We sought the biaxial strain in the (0001) plane at which the mean nearest-neighbour distance of W3MoS8 (P-6m2) reaches 2.3978 Å, within 0.0010 Å, using PET-OMat-S+D3(BJ) calculations in UPET. Calculations are available only at -1.2, 0, +1.2 and +2.4 %.

At 0 %, the first calculation gave 2.4047 Å.

So far the result is too high. It is known that stretching a crystal usually moves its atoms apart. The search therefore moves to -1.2 %. There the value is 2.3975 Å.

This lies within the tolerance of the target value. No further runs are needed.